### A search of crystals of two elements for a target bulk modulus

Here we search 8 crystals of two elements for one with a bulk modulus of 292.8 GPa, accepting a deviation of 8.0 GPa. The calculations, made one candidate at a time, use r2SCAN in GPAW 26.7.0.

The following table gives the mean nearest-neighbour distance for every candidate. These values were obtained in earlier calculations.

```
candidate	structure	mean nearest-neighbour distance (Å)
TaP	rock salt	2.525
MoB2	P6_3/mmc	1.946
ZnIr	CsCl type	2.603
CsBr	P6_3/mmc	3.592
TaGe	P6_3/mmc	2.545
YIn3	Cu3Au type	3.256
WSi2	I4/mmm	2.594
InSb	wurtzite	2.827
```

It helps to know a trend seen in earlier results for crystals of two elements: a larger mean nearest-neighbour distance usually comes with a lower bulk modulus. We rely on this trend when picking candidates. We begin with WSi2. Its bulk modulus comes out as 230.8 GPa. We are below the target, so we look for a smaller mean nearest-neighbour distance. The choice falls on TaP, with 2.525 Å, which gives 193.4 GPa. Here the rule of thumb fails: the result for TaP is further from the target. The mean nearest-neighbour distance is a useful guide, but not a complete one. Since the value is too low, the next candidate should have a smaller mean nearest-neighbour distance. We take MoB2 (1.946 Å) and find 289.4 GPa. This crystal therefore meets the target of 292.8 GPa, and the search is complete. It took three runs.